The task is to find a crystal among 9 sheets that contain hafnium whose ionisation energy is 5.0 eV. A deviation of 0.1 eV is allowed. We calculate one candidate after another with rev-vdW-DF2 in Quantum ESPRESSO. Earlier calculations give the mean nearest-neighbour distance of every candidate. These values are listed below.

| candidate | form | mean nearest-neighbour distance (Å) |
|---|---|---|
| Zr2Hf3S10 | single layer | 2.5516 |
| HfS2 | single layer | 2.5691 |
| Hf3Te2Se2S2 | single layer | 2.6529 |
| Hf3TiS8 | 2 layers | 2.4874 |
| Zr2HfTiSe8 | single layer | 2.6318 |
| ZrHf4S10 | single layer | 2.5462 |
| Hf3Se5S | 2 layers | 2.6192 |
| ZrHfSe3S | 3 layers | 2.6182 |
| ZrHf3Se8 | single layer | 2.6792 |

The choice is guided by earlier results for sheets that contain hafnium. In those, the mean nearest-neighbour distance and the ionisation energy mostly move in opposite directions. A larger mean nearest-neighbour distance therefore points to a lower ionisation energy.

We start with ZrHfSe3S. The result is 5.8 eV.

This is too high. So we pick a crystal with a larger mean nearest-neighbour distance: Hf3Te2Se2S2, with 2.6529 Å. It gives 5.1 eV.

The value agrees with 5.0 eV within the tolerance. So this crystal is the one we wanted.